The task is to find, among 10 crystals that contain oxygen, a crystal with a band gap of 2.05 eV, to within 0.20 eV. Each candidate is calculated separately with PBEsol in VASP.

Earlier calculations give the formation energy for every candidate. These values are collected in the following table.

```
candidate,structure,formation energy (eV/atom)
YScO3,R32,-3.61
LaSbO3,R3m,-2.42
SrHfO3,Cmcm,-3.51
ScTi2BiO6,R3,-2.66
LaFe2BiO6,R32,-1.88
Al8C4SO3,R3m,-0.89
AlGa2InO6,P-3m1,-2.08
CdGeCO,R3m,0.37
Si3TeO8,C2,-2.37
ZrHfAl4O10,Amm2,-3.23
```

Among crystals that contain oxygen, a higher formation energy has mostly gone with a smaller band gap in earlier results. The search uses this to choose candidates.

1. For YScO3, the first candidate, the calculation gives 4.36 eV.
2. The result exceeds the target. We pick a crystal with a higher formation energy, Si3TeO8 at -2.37 eV/atom, and obtain 3.84 eV.
3. Since the value is above the target, the next choice is LaFe2BiO6, whose formation energy is higher at -1.88 eV/atom. The result is 0.00 eV.
4. Drawing a straight line through the last two results gives a formation energy of about -2.14 eV/atom for the target. Next, then, is AlGa2InO6 (-2.08 eV/atom), with 2.15 eV.

With this result the target of 2.05 eV is met, and the search among the crystals is complete.